Searching crystals that contain barium for a target longitudinal speed of sound

8 crystals that contain barium are candidates. Target longitudinal speed of sound: 6.347 km/s, within 0.100 km/s. Each is calculated in turn with SevenNet-l3i5+D3(BJ) in SevenNet.

The table gives the volume per atom of each candidate, taken from earlier calculations.

\begin{tabular}{lrr}
\hline
candidate & structure & volume per atom (Å³) \\
\hline
BaNaHfNbO6 & F-43m & 13.7 \\
Ba2ZrSnO6 & P4/mmm & 14.8 \\
Ba3Ta2O8 & R-3m & 17.8 \\
BaHgAsF & P4/nmm & 23.0 \\
Ba2SnPbO6 & Fm-3m & 15.4 \\
BaSrHfTiO6 & Pmm2 & 13.5 \\
Ba2ZrPbO6 & P4/mmm & 15.6 \\
Ba2HfTiSe6 & Fm-3m & 26.7 \\
\hline
\end{tabular}

For crystals that contain barium, earlier results link a larger volume per atom mostly to a lower longitudinal speed of sound, which guides the next choice.

1. Beginning with Ba2SnPbO6, the result is 5.562 km/s.
2. The result is too low, so BaSrHfTiO6 follows, its volume per atom smaller at 13.5 Å³. Result 6.285 km/s.

It is within tolerance, so this is the crystal sought.